At which biaxial strain in the (001) plane does the mean nearest-neighbour distance of ZnCdTeSe (Pmm2) come to 2.5282 Å, within 0.0010 Å? We determine this with LDA in VASP 6.6.1. Calculations are possible at -2, -1, 0, +1 and +2 % and at no intermediate or further settings.

The search begins at 0 %, where the result is 2.5357 Å.

The current result is too high. It is known that stretching a crystal usually moves its atoms apart. The search accordingly steps to -1 %, where the value becomes 2.5284 Å. This is close enough to the target of 2.5282 Å, which ends the search after two runs.